Finding the biaxial strain in its plane that gives MoTeS (single layer) a specified mean nearest-neighbour distance

At which biaxial strain in its plane does the mean nearest-neighbour distance of MoTeS (single layer) come to 2.509 Å, within 0.002 Å? Calculations with r2SCAN, carried out in GPAW, are used to answer this. Only the settings -2, -1, 0, +1 and +2 % are available for the runs.

The initial calculation at -1 % yields 2.516 Å.

It is known that stretching a crystal usually moves its atoms apart. As the value so far is too high, the next setting lies on the side this indicates, and the run at -2 % gives 2.509 Å. This is within the tolerance, and the search ends here.